Selecting a crystal from crystals that contain tungsten by its band gap

Which of 8 crystals that contain tungsten has a band gap of 0.6 eV, within 0.1 eV? To answer this, the band gap was calculated one candidate at a time using AM05 in ABINIT. The crystal structures used here had already been relaxed with PBE before these calculations were carried out. For each candidate, the mean atomic mass is already known, as shown in the table below.

```
candidate  structure  mean atomic mass (u)
Li6WSiO8          Pm                    24
W5Mo2         I4/mmm                   159
WMoSi4          Cmmm                    65
WSi2          I4/mmm                    80
WMoO6           P4mm                    47
WO3           P4/nmm                    58
WMoO6           P4/n                    47
W2B           I4/mcm                   126
```

For crystals that contain tungsten, earlier results indicate that a higher mean atomic mass usually goes together with a smaller band gap. This helped in deciding which candidate to try.

The first candidate is Li6WSiO8, whose band gap comes out as 3.3 eV.

This is too high, so the next candidate should have a higher mean atomic mass: W2B, with a mean atomic mass of 126 u, which gives 0.0 eV.

The result is too low, which points to a lower mean atomic mass. The next candidate is therefore WSi2, with a mean atomic mass of 80 u, and it gives 0.0 eV.

Because the last result is too low, WO3 was taken next, as its mean atomic mass of 58 u is lower, and the calculation gives 0.6 eV.

This meets the target of 0.6 eV within the tolerance, so the search ends with this crystal after four runs.